The target is a band gap of 0.77 eV for MnO (R-3m), to within 0.01 eV. The setting varied is biaxial strain in the (0001) plane, and each run uses PBE in VASP 6.6.1. Of all possible settings, only 0, +1.5, +3 and +4.5 % are covered by calculations.

At 0 %, the starting point, the result is 0.88 eV.

Too high a value at the very first setting, which lies at one end of the range, leaves settings on one side only. Of these, +1.5 % is tried next and gives 0.82 eV.

On a straight line through the previous two results the target falls at about +2.7 %. Running at +3 %, the nearest setting, gives 0.77 eV.

With that, the result lies within the tolerance, and the search stops after three runs.

In the table that follows, each run is given in the order it was carried out.

| strain (%) | band gap (eV) |
|---|---|
| 0 | 0.88 |
| 1.5 | 0.82 |
| 3 | 0.77 |